Searching films with (001) faces for a given electron affinity

Problem: find a crystal among 13 films with (001) faces with an electron affinity of 2.4 eV, within 0.2 eV. Method: calculate the electron affinity with PBEsol in ABINIT 10.8.3, candidate by candidate. For each candidate the band gap is already known from earlier calculations:

\begin{tabular}{lrrr}
\hline
candidate & crystal structure & film & band gap (eV) \\
\hline
CaS(001) & rock salt & 8.5 Å & 2.36 \\
BaTiS4(001) & C2/c & 11.1 Å & 1.19 \\
Ti3S2O4(001) & – & 7 Å, S at the surface & 1.08 \\
TiO2(001) & – & 7 Å, O at the surface & 1.58 \\
Ti3Se2O4(001) & – & 7 Å, Se at the surface & 0.63 \\
HfO2(001) & P2\_1/c & 10.3 Å & 3.75 \\
Hf2SeO3(001) & – & 10 Å, Se at the surface & 2.14 \\
BaO(001) & rock salt & 14.0 Å & 2.01 \\
Sc4InN5(001) & I4/m & 6.8 Å & 1.15 \\
KI(001) & – & 8 Å, K at the surface & 3.76 \\
AlN(001) & rock salt & 10.1 Å & 3.42 \\
BaTiAg2Se4(001) & I222 & 8.4 Å & 1.10 \\
LiI(001) & rock salt & 11.8 Å & 4.25 \\
\hline
\end{tabular}

Earlier results for films with (001) faces show that those with a larger band gap mostly have a smaller electron affinity. This guides the choice.

The search starts with Ti3S2O4(001), which gives 5.8 eV. Too high. A larger band gap should help, so the next candidate is KI(001), with a band gap of 3.76 eV. It gives 2.0 eV. A linear estimate based on the last two results points to a band gap of about 3.48 eV. We take AlN(001), whose band gap of 3.42 eV is closest among those left, and get 1.4 eV. The rule of thumb fails for AlN(001), whose result moved away from the target. So the band gap is not the whole story. We continue the search. Since the value is too low, we choose CaS(001), whose band gap is smaller, at 2.36 eV. Its result is 2.5 eV. Since this result lies within the tolerance, this crystal is the one sought.